For Ba3HfSn2O9 (P4/mmm), the biaxial strain in the (001) plane is changed until the density is 7.39 g/cm³, within 0.02 g/cm³. All runs are done with optB88-vdW in CP2K 2026.2. Only the values -3, -2, -1 and 0 % can be sampled in the calculations.

We start at −3 %. The result is 7.59 g/cm³.

The last value was too high. It is known that stretching a crystal usually lowers its density. This points to −2 % as the next setting. The run gave 7.49 g/cm³.

A linear estimate from the last two runs puts the target near −1.0 %. The closest setting is −1 %. It gives 7.38 g/cm³.

This value is close enough to the target. The search is complete after three runs.